The formation energy across crystals that contain cobalt: a search for a set value

This search looks for a crystal with a formation energy of −0.50 eV/atom, within 0.03 eV/atom, among 15 crystals that contain cobalt. Each candidate is calculated separately with SevenNet-0 as implemented in SevenNet. Values of mean nearest-neighbour distance for the candidates, as obtained in earlier calculations, are collected below.

| candidate | mean nearest-neighbour distance (Å) |
|---|---|
| CoPtSi (half-Heusler) | 2.3957 |
| CoNi3Si2 (Pmc2_1) | 2.3086 |
| Fe6Co2Ni3Pt (Pm) | 2.4832 |
| CoAu2Pd3Sn2 (Pmm2) | 2.8003 |
| Nb7Co6 (R-3m) | 2.5511 |
| FeCo2Pb (Heusler) | 2.6316 |
| Co2Rh3Ru7 (P-62m) | 2.6095 |
| Nb2Co3Mo (R-3m) | 2.5884 |
| Ti2NbAl5Co4 (Pm) | 2.5343 |
| Ti3Co3Si2Ge (P-6) | 2.4254 |
| Co2NiPtSi4 (Pm) | 2.3055 |
| TiCoGe (P-62m) | 2.4642 |
| ZnCo3Si5 (P3m1) | 2.3041 |
| CoNi3Si4 (R3) | 2.3336 |
| Co4PdPt2Ir (P2/c) | 2.5954 |

For crystals that contain cobalt, earlier results indicate that the formation energy is mostly higher where the mean nearest-neighbour distance is larger. This trend is used to select the next candidate.

For the first candidate, Co2Rh3Ru7, the formation energy comes out as 0.11 eV/atom. With the value too high, the next choice is CoNi3Si4, whose mean nearest-neighbour distance of 2.3336 Å is smaller. The calculation gives −0.51 eV/atom. With this result the target of −0.50 eV/atom is met within the tolerance, and the search among the crystals ends here.